Among 15 crystals that contain cadmium, one is sought whose minimum direct gap lies within 0.10 eV of 1.24 eV. Each candidate is calculated in turn with mBJ in VASP. The structures used here come from an earlier relaxation carried out with PBEsol. The mean atomic mass of each candidate is already known and is listed below.

\begin{tabular}{lr}
\hline
candidate & mean atomic mass (u) \\
\hline
Mg2ZnCdO4 (R-3m) & 36.3 \\
AlCdSbS4 (I-4) & 55.6 \\
KCdAs (P4/nmm) & 75.5 \\
Cd2SeS (R3m) & 84.0 \\
Zn2CdO3 (I-4m2) & 48.5 \\
CdPb3Te2Se2 (R3m) & 143.4 \\
CdPdF6 (R-3) & 41.6 \\
ZrCdO3 (R3c) & 50.3 \\
Zn2CdSe2S (I-4m2) & 72.2 \\
MgCd3S4 (R3m) & 61.2 \\
CdF2 (fluorite) & 50.1 \\
MgCdSn2O4 (Pm) & 54.8 \\
MgZn2CdO4 (P3m1) & 41.4 \\
Cd3Hg3SeS5 (Cm) & 98.2 \\
CdPO3 (R3) & 38.3 \\
\hline
\end{tabular}

Within crystals that contain cadmium, the mean atomic mass and the minimum direct gap have so far tended to move in opposite directions, those with a higher mean atomic mass mostly having a smaller minimum direct gap. This informs the selection.

Cd2SeS is calculated first, giving a minimum direct gap of 2.12 eV. This is too high, so a crystal with a higher mean atomic mass is taken next: Cd3Hg3SeS5, with 98.2 u. It gives 1.19 eV. That identifies the crystal in question, and the search stops here.